### Finding the thickness of a film with (100) faces that gives GeO2 (rutile) a target mean nearest-neighbour distance

We want to find the thickness of a film with (100) faces at which GeO2 (rutile) has a mean nearest-neighbour distance of 1.8781 Å, to within 0.0020 Å, using SevenNet-0 in SevenNet 0.13.0. Only the settings 4.5, 6.7, 9 and 11.2 Å are available for runs, so the search is limited to these.

At 4.5 Å, the first calculation yields 1.8363 Å.

The first run used the setting at the very end of the range, and its result came out too low. That leaves only the settings on one side of it, so the next run used 6.7 Å, which gave 1.8683 Å.

The last step went the right way but not far enough, so the next run goes further, to 9 Å. It gives 1.8735 Å.

The value changed the right way but fell short, so we push on to 11.2 Å, which yields 1.8788 Å.

This lies within the tolerance of the target, so the search ends here, after four runs.